The question was which of 9 crystals that contain germanium has a Debye temperature of 820 K, within 20 K. I calculated the Debye temperature one candidate at a time with PET-OMat-S in UPET 0.3.1.

Each candidate's mean atomic mass was known in advance:

\begin{tabular}{lrr}
\hline
candidate & structure & mean atomic mass (u) \\
\hline
TaV2Ge6 & C222 & 79.8 \\
HfGe2N4 & Cc & 54.3 \\
Si3Ge & Cmcm & 39.2 \\
RuMoSiGe & Pmm2 & 74.4 \\
Ge2SnAs & Pmm2 & 84.7 \\
Si5GeP2N6 & Pm & 25.6 \\
Mg4Si3GeN8 & P1 & 22.9 \\
ScNbGe2 & Amm2 & 70.8 \\
Fe9Pt2Ge & Cmmm & 80.4 \\
\hline
\end{tabular}

The guide here was a trend from earlier results for crystals that contain germanium, in which a higher mean atomic mass mostly comes with a lower Debye temperature.

ScNbGe2 came first and gave 300 K.

To bring the value up, I chose Mg4Si3GeN8, with a lower mean atomic mass of 22.9 u, and it gave 806 K.

That puts it within the tolerance, so I stopped the search with this crystal.